## Finding the biaxial strain in the (001) plane that gives BaYSe2F (P4/mmm) a specified density

For BaYSe2F (P4/mmm), the biaxial strain in the (001) plane is sought at which the density equals 5.066 g/cm³ within a tolerance of 0.010 g/cm³. The calculations are done with PET-MAD-S 1.6 in UPET 0.3.1. Only the settings -3, -2, -1 and 0 % are available for the runs.

Starting at -3 %, the calculation gives 5.165 g/cm³. With the value too high, the choice of the next setting follows from physics: stretching a crystal usually lowers its density. The run at -1 % gives 4.982 g/cm³.

A straight line through the last two runs reaches the target at about -1.9 %. The nearest available setting is -2 %, which gives 5.073 g/cm³. The target is thus met within the tolerance, and the search concludes after three runs.